**The maximum zone-centre phonon frequency without LO shift of crystals that contain thallium: a targeted search**

Among 16 crystals that contain thallium, a crystal is sought whose maximum zone-centre phonon frequency without LO shift equals 135.7 cm⁻¹ to within 20.0 cm⁻¹. Candidates are calculated one after the other with SevenNet-l3i5 in SevenNet. The table below gives, for each candidate, the volume per atom from earlier calculations.

```
candidate                  volume per atom (Å³)
Tl2CO (P3m1)                             18.891
Al2TlCuO4 (P-6m2)                        11.806
TlBiSeO (P4/mmm)                         23.619
Ba2TlPCl2 (P-6m2)                        36.811
TlAu7O4 (C2/m)                           19.035
In2TlP3 (P3m1)                           26.898
InTlSe2 (I4/mcm)                         29.918
Tl2SnI6 (Fm-3m)                          43.755
LiTlIr2 (P6_3/mmc)                       17.055
Tl3RuF6 (Fm-3m)                          20.344
TlAg2AsO4 (I-42m)                        16.812
Na3Ga2Tl3N6 (P-6)                        16.197
YGaTl (P-62m)                            24.145
AlTlSeS (R3m)                            22.847
Sc2TlAs2P (P-6m2)                        26.858
TlSnF3 (cubic perovskite)                20.991
```

The choice is guided by earlier results for crystals that contain thallium, in which those with a larger volume per atom mostly have a lower maximum zone-centre phonon frequency without LO shift. A first calculation for In2TlP3 yields 327.0 cm⁻¹. The result lies above the target. Moving to a larger volume per atom, the next candidate is Ba2TlPCl2, at 36.811 Å³, and it gives 252.4 cm⁻¹. With the value too high, Tl2SnI6 is chosen next for its larger volume per atom of 43.755 Å³. Its result is 144.6 cm⁻¹. The search is complete, since this crystal meets the target, 135.7 cm⁻¹.